**B2SbP (R3m): the strain along [0001] under uniaxial stress required for a specified elastic constant C12**

We searched for the strain along [0001] under uniaxial stress that brought the elastic constant C12 of B2SbP (R3m) to 60.44 GPa, within 0.50 GPa, using PBEsol calculations performed with Quantum ESPRESSO 7.5. The grid of settings comprised -3, -1.5, 0, +1.5 and +3 % only.

The first run, at 0 %, gave 55.08 GPa. As the first result lay below the target and its dependence on the setting was not yet known, the next run was made at -3 %. This gave 60.42 GPa. This agreed with the target of 60.44 GPa within the tolerance, and no more runs were needed after two runs.